LDA calculations in CP2K 2026.2 are used to find the pressure at which the minimum direct gap of KYSn2O6 (Amm2) equals 2.87 eV to within 0.03 eV. Runs are available at 0, 2.5, 5 and 7.5 GPa and at no other settings.

Starting at 0 GPa, we get a result of 2.33 eV. With the starting setting at the edge of what is available and its result below the target, the search can only proceed in one direction. It moves to 2.5 GPa, where the calculation returns 2.52 eV. From the last two results, a linear estimate places the target at roughly 7.1 GPa. The run at 7.5 GPa, the nearest available setting, yields 2.88 eV. That is within the tolerance, and the search stops here, after three runs in total.